The task is to find the strain along [1-100] under uniaxial stress at which HfVCN (R3m) has a Fermi velocity of 4.058 ×10⁵ m/s. A result within 0.008 ×10⁵ m/s counts. We use PBEsol in VASP 6.6.1. The answer must come from the settings we can actually run. Those are -1.5, -0.75, 0, +0.75 and +1.5 %, and only those.

We start at -0.75 %. The result is 4.135 ×10⁵ m/s. The result lies above the target. One run gives no direction, so we test -1.5 %. That gives 4.160 ×10⁵ m/s.

A linear estimate from the last two runs puts the target near +1.56 %. We take the closest setting we have, +1.5 %. The result is 4.008 ×10⁵ m/s. Fit a straight line to the last two points. The target falls at roughly +0.51 %. So we run at +0.75 %, the nearest setting. We get 4.056 ×10⁵ m/s. The result lies within the tolerance. The search is over after four runs.